Task: find the biaxial strain in the (001) plane at which Co4Ru2WMo (Amm2) has a density of states near the Fermi level of 0.802 states/eV per atom, give or take 0.005 states/eV per atom. Each run uses PBEsol in Quantum ESPRESSO 7.5. We can only run the calculations at 0, +1, +2 and +3 %.

A first calculation at 0 % gives 0.770 states/eV per atom. Starting at an extreme setting gave a value that was too low. Only one direction is now open. The next run uses +2 % and returns 0.840 states/eV per atom. From the last two runs, a linear estimate gives roughly +0.9 %. The closest setting we can use is +1 %. There the value is 0.803 states/eV per atom. This is close enough: 0.803 states/eV per atom at +1 %. The search is over after three runs.